This section asks which thickness of a film with (110) faces gives SrF2 (fluorite) an electron affinity of 0.921 eV, within 0.005 eV, and answers it with PBEsol calculations in Quantum ESPRESSO. Calculations can be done at 4.1, 8.2, 12.2 and 16.3 Å and at no other setting.

The search begins at 4.1 Å, with a result of 1.166 eV. A value that is too high at the outermost setting leaves a single direction open. The search therefore continues with 12.2 Å and obtains 0.923 eV. This is within the tolerance, and the search ends.